At which biaxial strain in the (0001) plane does the volume per atom of WSe2 (P6_3/mmc) reach 20.8 Å³, within 0.1 Å³? Calculations with rev-vdW-DF2 in VASP 6.6.1 answer this. Runs are possible only at 0, +0.75, +1.5 and +2.25 %.

Starting at 0 %, the result is 20.6 Å³.

The current value is too low. Since stretching a crystal usually gives it more volume, the next run uses +1.5 %, which gives 21.1 Å³.

A straight line through the last two runs reaches the target at about +0.60 %. The nearest available setting, +0.75 %, gives 20.9 Å³.

This is within the tolerance, so the search ends.

The table below lists all runs described above, in the order in which they were made.

```
strain (%)  volume per atom (Å³)
0                           20.6
1.5                         21.1
0.75                        20.9
```